For Nb2AsP (Cm), the uniaxial stress depends on the strain along [001] under uniaxial stress. Using PBEsol in GPAW 26.7.0, we search for the strain along [001] under uniaxial stress that gives −2.51 GPa, within 0.40 GPa. Consider only -2, -1, +1 and +2 %, since runs at any other setting are not possible here.

The first run, at +2 %, gives 4.31 GPa. With the value too high, the next setting is chosen on the side indicated by the fact that more stretching needs more tensile stress. This is −1 %, and the result is −2.24 GPa. This meets the target of −2.51 GPa within the tolerance. The search ends after two runs.